### Selection of a crystal by elastic constant C13 from crystals of space group P-4m2 that contain oxygen

Which of 11 crystals of space group P-4m2 that contain oxygen has an elastic constant C13 of 69 GPa within 3 GPa is determined by PBEsol calculations in the unnamed code, one candidate at a time. The table lists the mean nearest-neighbour distance of the candidates, taken from earlier calculations.

\begin{tabular}{lr}
\hline
candidate & mean nearest-neighbour distance (Å) \\
\hline
ZnCuO2 & 1.953 \\
La2O3 & 2.394 \\
Y2O3 & 2.250 \\
Mg2ZnCdO4 & 2.003 \\
Gd2O3 & 2.284 \\
ZrHfO4 & 2.067 \\
Zn3CdO4 & 1.999 \\
Lu2O3 & 2.206 \\
MgZnO2 & 1.971 \\
MgZnCd2O4 & 2.033 \\
MgCdO2 & 2.036 \\
\hline
\end{tabular}

For crystals of space group P-4m2 that contain oxygen, earlier results show that a larger mean nearest-neighbour distance mostly goes with a lower elastic constant C13, and the choice of candidates follows this.

First, ZnCuO2 is calculated: 140 GPa. Since the value exceeds the target, Gd2O3 follows, with a larger mean nearest-neighbour distance (2.284 Å) and a result of 59 GPa. By a straight line through the two latest results, the target lies near a mean nearest-neighbour distance of 2.243 Å. Y2O3, at 2.250 Å, is nearest and gives 58 GPa. The rule of thumb fails for Y2O3, whose result moved away from the target. So the mean nearest-neighbour distance alone does not determine the outcome. The search continues. Since the value falls short of the target, ZrHfO4 follows, with a smaller mean nearest-neighbour distance (2.067 Å) and a result of 69 GPa. This lies within tolerance, so this crystal is the one sought.